### Search among crystals of space group R-3 for a specified value of the formation energy

The task is to identify which of 11 crystals of space group R-3 has a formation energy of -0.911 eV/atom within 0.080 eV/atom. Candidates are calculated one after another with r2SCAN+rVV10, using VASP 6.6.1. The mean nearest-neighbour distance of each candidate, known from earlier calculations, is listed in the following table.

| candidate | mean nearest-neighbour distance (Å) |
|---|---|
| Ge2O3 | 1.90 |
| FePSe3 | 2.27 |
| Li2SbPO6 | 1.77 |
| AlPSe3 | 2.39 |
| CrSiTe3 | 2.53 |
| CrSiSe3 | 2.34 |
| CaTiO3 | 1.97 |
| Mn3WO6 | 1.97 |
| CrSiS3 | 2.21 |
| CoPSe3 | 2.33 |
| Sn2O3 | 2.08 |

For crystals of space group R-3, a larger mean nearest-neighbour distance has been found in earlier results to go mostly with a higher formation energy, and the selection was guided accordingly. The calculation for CrSiSe3, chosen as the first candidate, gives -0.662 eV/atom. As the value exceeds the target, a candidate with a smaller mean nearest-neighbour distance is chosen, namely FePSe3 (2.27 Å), which yields -0.153 eV/atom. Contrary to the expected trend, the value for FePSe3 lies further from the target. This shows that the mean nearest-neighbour distance is not the only relevant factor, and further candidates are calculated. A crystal with a smaller mean nearest-neighbour distance is required because the result lies above the target. Sn2O3, with a mean nearest-neighbour distance of 2.08 Å, is calculated next and gives -1.700 eV/atom. Assuming a linear relation between the last two points, the target corresponds to a mean nearest-neighbour distance of roughly 2.18 Å. Among the candidates left, CrSiS3 is closest at 2.21 Å, and it yields -0.887 eV/atom. As this value lies within the tolerance of the target, the search among the crystals was concluded with this candidate.